## Selection of a crystal by transverse speed of sound from crystals of four elements

The aim is to find, among 17 crystals of four elements, one with a transverse speed of sound of 2.9 km/s, within 0.1 km/s. Candidates are calculated one after the other with PET-OMat-S in UPET.

Earlier calculations give the volume per atom of each candidate:

```
candidate    structure  volume per atom (Å³)
TaW3Si7Ge           Cm                 14.14
Ga2In3Sb4As       Imm2                 32.48
ScNbRu2Si2      Pmn2_1                 15.52
ZnCd2Hg2Se5       Imm2                 28.92
CdNiSi2O6         C2/c                 11.53
Al3CoPtIr         P4mm                 13.39
Ta5WC2N4            Cm                 11.62
LiMgPtSn         F-43m                 17.04
Al2Ga4As3P3         Pm                 22.23
Co3RuSi3Ge          R3                 11.89
Fe2RuBiO6           R3                 11.97
TiMoSi3Ge         Amm2                 14.28
MgCdHgS3          P3m1                 25.36
Hf3TaSiGe         Ama2                 18.36
Sr2VSbO6         Fm-3m                 13.04
TiTa2Nb3C6          Pm                 11.17
TiSnPbC           P3m1                 21.45
```

Previous results on crystals of four elements indicate that the transverse speed of sound is mostly lower when the volume per atom is larger. This trend directs the search.

The calculation for TiSnPbC comes first and yields 2.0 km/s. The value is too low. The candidate TiMoSi3Ge has a smaller volume per atom, 14.28 Å³, and its result is 4.3 km/s. The last two results define a straight line that reaches the target at a volume per atom of about 18.64 Å³. The next candidate, Hf3TaSiGe (18.36 Å³), gives 2.8 km/s. The crystal meets the criterion, so no further candidate is needed. Total: three runs.